To establish the biaxial strain in the (0001) plane at which the volume per atom of CuSe (P6_3/mmc) equaled 20.14 Å³ to within 0.04 Å³, a series of r2SCAN calculations was run in VASP 6.6.1. Only the settings -0.75, 0, +0.75 and +1.5 % were available for the calculations.

At 0 %, the initial run resulted in 19.89 Å³.

It is known that stretching a crystal usually gives it more volume. As the current value was too low, +0.75 % was tried next and yielded 20.13 Å³. This met the target of 20.14 Å³ within the tolerance, completing the search after two runs.